**Solution: choosing among crystals of space group Cc by formation energy**

Out of 12 crystals of space group Cc, we want the one with a formation energy of -0.801 eV/atom, within 0.050 eV/atom. Calculations use PBEsol in VASP 6.6.1 and treat one candidate at a time.

For each candidate we already have the mean atomic mass, which is shown here.

| candidate | mean atomic mass (u) |
|---|---|
| Si2CSO | 23.25 |
| Na3BSe2S | 38.54 |
| AlGaTeSeS | 67.07 |
| MgZn3O4 | 35.56 |
| ZrSnTeSeS2 | 80.10 |
| GaAuTeSe | 118.32 |
| ZnCd2Se3 | 87.85 |
| WMoN2 | 76.95 |
| ZnWSe4 | 94.18 |
| VCoAsO6 | 31.20 |
| AlIn3S4 | 62.46 |
| AlGaSe3 | 66.72 |

Earlier results for crystals of space group Cc show that those with a higher mean atomic mass mostly have a higher formation energy. We use this to decide which candidate to try next.

1. Our first candidate, ZnCd2Se3, gives -0.590 eV/atom.
2. The value exceeds the target. Next is WMoN2, with a lower mean atomic mass, namely 76.95 u. The calculation gives -0.535 eV/atom.
3. Against the expected trend, WMoN2 takes us further from the target. The mean atomic mass alone does not decide the outcome, and we go on. A lower mean atomic mass should lower the result, so AlIn3S4 (62.46 u) is calculated next, giving -0.609 eV/atom.
4. Fitting a straight line to the last two results points to a mean atomic mass of about 24.86 u. The nearest candidate left is Si2CSO with 23.25 u, and we find -0.869 eV/atom.
5. Drawing a straight line through the last two results, we expect the target at a mean atomic mass of roughly 33.50 u. We take MgZn3O4 (35.56 u) and obtain -1.798 eV/atom.
6. The result for MgZn3O4 moved away from the target, against the rule of thumb. So the mean atomic mass is not all that counts, and we continue the search. As the value falls short of the target, the next candidate is chosen with a higher mean atomic mass. This is Na3BSe2S (38.54 u), which yields -0.828 eV/atom.

This is the crystal that meets the target of -0.801 eV/atom, so the search is complete.